Calculations with PW91 in VASP are used to find the biaxial strain in the (001) plane at which the volume per atom of HfSiC2 (P-4m2) comes to 13.35 Å³, allowing a deviation of 0.02 Å³. Calculations can be performed only at the following settings: -0.75, 0, +0.75 and +1.5 %.

The first run, at +1.5 %, gives 13.45 Å³. The next run uses 0 % and gives 13.25 Å³. This setting was chosen because the value so far was too high, and stretching a crystal usually gives it more volume. A straight line through the last two runs reaches the target at about +0.75 %. The nearest available setting is +0.75 %, which gives 13.35 Å³. This value lies within the tolerance, so no further runs are needed.

A complete list of the runs, arranged in the order in which they were made, is given below.

```
strain (%)  volume per atom (Å³)
1.5                        13.45
0                          13.25
0.75                       13.35
```